Finding the biaxial strain in the (001) plane that gives Si3GeO8 (C2) a chosen effective hole mass

For Si3GeO8 (C2), we search for the biaxial strain in the (001) plane that brings the effective hole mass to 2.227 mₑ, accepting any result within 0.007 mₑ. All runs use PBE in CP2K. Runs are available at -2.25, -1.5, -0.75 and 0 % and at no other settings.

At −0.75 %, the starting point, the calculation yields 2.248 mₑ. That is above the target. To learn which way to go we need a second point, and at −1.5 % the result is 2.279 mₑ. Fitting a straight line through the last two runs, we expect the target near −0.24 %. The closest setting available is 0 %, and there the result is 2.214 mₑ. No setting reaches the target of 2.227 mₑ. It lies between the results for the neighbouring settings −0.75 % and 0 %, but neither is within the tolerance. The closest is 0 %, with 2.214 mₑ. A straight line between the two results would reach the target at about −0.29 %.